Our aim was to tune the share of Zr replaced by Ti until the density of states near the Fermi level of ZrN (rock salt) came within 0.005 states/eV per atom of 0.331 states/eV per atom. All runs were done in SIESTA 5.4.2 with LDA. All crystal structures come from an earlier relaxation with PBE. Only the settings 0, 33.3, 66.7 and 100 % were possible for the runs.

The first run, at 33.3 %, gives 0.396 states/eV per atom. The value is above the target, but from a single run we do not know in which direction to move. A second run at 66.7 % gives 0.419 states/eV per atom.

We went in the wrong direction there. Switching to the other side, at 0 %, gives 0.328 states/eV per atom. We stopped here, since this result is within the tolerance. In total the search took three runs. Interpolated from our runs, the setting for exactly 0.331 states/eV per atom is about 1.5 %.